Find, with PBEsol in VASP, the biaxial strain in the (001) plane that gives Pb2TeSe (P4/mmm) a density of 8.006 g/cm³ within 0.020 g/cm³. The search is restricted to the settings 0, +1, +2 and +3 %.

A first run at 0 % yields 8.310 g/cm³. The current value is too high. As stretching a crystal usually lowers its density, +1 % is the setting to try next. It gives 8.157 g/cm³.

The last two runs, joined by a straight line, point to about +2.0 %. At +2 %, the closest available, the result is 8.009 g/cm³. The target of 8.006 g/cm³ is met within the tolerance, and the search stops here.